Matching a chosen effective hole mass among crystals of three elements: a worked exercise

Our target is an effective hole mass of 0.871 mₑ, with a tolerance of 0.070 mₑ. The candidates are 12 crystals of three elements. We compute their effective hole masses one by one with PBEsol in Quantum ESPRESSO 7.5. Before these calculations, all structures had been relaxed with PBE. The table lists the minimum direct gap of each candidate. These values come from earlier calculations.

| candidate | structure | minimum direct gap (eV) |
|---|---|---|
| YAlO3 | cubic perovskite | 3.388 |
| NbAlO4 | I4_1/a | 3.033 |
| GaInP2 | R3m | 0.455 |
| LaScO3 | P3m1 | 3.612 |
| Ga3As2P | P3m1 | 0.452 |
| AlGa2As3 | Imm2 | 0.601 |
| Al3As2P | P3m1 | 1.911 |
| CdCO3 | R-3c | 3.455 |
| Zn6Se5S | P3m1 | 1.110 |
| YGaN2 | P-4m2 | 1.615 |
| ZrGeO4 | P2_1/c | 2.333 |
| LiCuS | P6_3/mmc | 0.709 |

For crystals of three elements, earlier results link the minimum direct gap to the effective hole mass. A larger minimum direct gap mostly comes with a larger effective hole mass. The search follows this trend.

The search begins with YAlO3, which gives 0.741 mₑ. This is too low. So we choose a crystal with a larger minimum direct gap: LaScO3, with 3.612 eV. It gives 1.871 mₑ. That value is too high. A smaller minimum direct gap should help, so we try CdCO3 (3.455 eV). The result is 1.727 mₑ. Step one is to fix the range. By the search rule and the results so far, the minimum direct gap of the wanted crystal lies between 3.388 eV and 3.455 eV. Step two is to compare the untried candidates with this range. No candidate falls within it. The closest result stays with YAlO3, at 0.741 mₑ.